# Matching a wanted band gap within crystals that contain nitrogen

WC calculations in GPAW, one candidate at a time, seek a band gap of 0.86 eV (within 0.10 eV) among 9 crystals that contain nitrogen. The mean atomic mass of each candidate is already known:

```json
[
  {"candidate": "Ga3AsN2 (Imm2)", "mean atomic mass (u)": 52.0},
  {"candidate": "Al3InN4 (Pmmm)", "mean atomic mass (u)": 31.5},
  {"candidate": "GaInN2 (P3m1)", "mean atomic mass (u)": 53.1},
  {"candidate": "HfTiN2 (P4/mmm)", "mean atomic mass (u)": 63.6},
  {"candidate": "HfSi5N8 (F-43m)", "mean atomic mass (u)": 30.8},
  {"candidate": "Hf3N4 (Fd-3m)", "mean atomic mass (u)": 84.5},
  {"candidate": "GaAlN2 (P-4m2)", "mean atomic mass (u)": 31.2},
  {"candidate": "InBN2 (P3m1)", "mean atomic mass (u)": 38.4},
  {"candidate": "TaN (NiAs type)", "mean atomic mass (u)": 97.5}
]
```

For crystals that contain nitrogen, earlier results link a higher mean atomic mass mostly to a smaller band gap. The search uses this to choose candidates.

HfSi5N8 comes first and gives 3.14 eV.

The result is too high, so HfTiN2 follows, with a higher mean atomic mass of 63.6 u. It yields 0.00 eV.

By a straight line through the last two results, the target lies at a mean atomic mass of about 54.6 u. GaInN2 (53.1 u) is nearest and yields 0.26 eV.

Too low. Next is InBN2, whose mean atomic mass is lower at 38.4 u, giving 0.81 eV.

The value falls inside the tolerance, so the search stops with this crystal.